At what pressure does the Fermi velocity of YGa2 (P6/mmm) come to 6.904 ×10⁵ m/s (within 0.004 ×10⁵ m/s)? To find out, we ran r2SCAN calculations in the unnamed plane-wave code. Runs can only be done at the following settings: 0, 1, 2 and 4 GPa.

Our first run is at 0 GPa, with a result of 6.856 ×10⁵ m/s.

With the first run at one end of the range and its value too low, the remaining choices all lie on one side. Running 2 GPa gives 6.904 ×10⁵ m/s.

That lands within the tolerance, so we are done after two runs.